Among 9 crystals that contain zinc, we seek a bulk modulus of 75.0 GPa, within 4.0 GPa. Each trial is one PBE calculation in the unnamed plane-wave code.

From earlier calculations, the candidates have the following values of volume per atom.

```
candidate     structure  volume per atom (Å³)
Zn3Cd2Te3Se2        R3m                29.639
ZnCuS2             P3m1                18.929
Mg5ZnSe6             R3                26.365
ZnWO3              C2/m                11.671
Zn6Te3Se2S         P31m                25.892
Mg2ZnSi3N6         P31m                10.956
Sc2ZnO4          spinel                12.174
ZnHgS2           P4/mmm                19.309
Zn2CdSb2P4        P-42m                25.052
```

Earlier results for crystals that contain zinc show that a larger volume per atom mostly goes with a lower bulk modulus. This guides the choice.

The first candidate is Mg5ZnSe6, with a bulk modulus of 46.5 GPa. The result is below the target, so we move to a smaller volume per atom and take Zn2CdSb2P4, at 25.052 Å³. Result: 52.9 GPa. By a straight line through the last two points, the target needs a volume per atom near 20.518 Å³. ZnHgS2, with 19.309 Å³, is closest among the rest and yields 75.0 GPa. This crystal meets the tolerance and ends the search.